Here we search for the pressure at which the lattice parameter c of SnS2 (CdI2 type) equals 5.30 Å to within 0.02 Å, using LDA in SIESTA. The workflow supports runs at 0, 1.5, 3, 4.5 and 6 GPa and at no other settings.

To begin with, we calculate at 0 GPa and get 5.57 Å.

So far the result is too high. We know that pressure usually shortens the lattice parameters, and that points the search toward 1.5 GPa. The run with 1.5 GPa gave 5.41 Å.

From a straight line through the two latest points, the target should lie near 2.5 GPa. At 3 GPa, the nearest available setting, we get 5.31 Å.

We have our answer: 3 GPa, with a result of 5.31 Å. That took three runs.